Problem: find the biaxial strain in the (001) plane for which the minimum direct gap of HfGe3O8 (Cmmm) equals 4.18 eV within a tolerance of 0.02 eV. Calculations use HSE06@PBE in GPAW. The geometries used here come from an earlier relaxation with r2SCAN. Consider only -3.6, -2.4, -1.2 and 0 %, since runs at any other setting are not possible here.

A first calculation at 0 % gives 3.75 eV. At the outermost setting the value is too low. The remaining candidates all lie on one side, and the next is −1.2 %. This run gives 3.89 eV.

From the last two runs, a linear estimate gives −3.7 %. The run at the nearest setting, −3.6 %, yields 4.17 eV. This meets the target of 4.18 eV within the tolerance. The search ends after three runs.

The complete sequence of runs is summarized below.

```
strain (%),minimum direct gap (eV)
0,3.75
-1.2,3.89
-3.6,4.17
```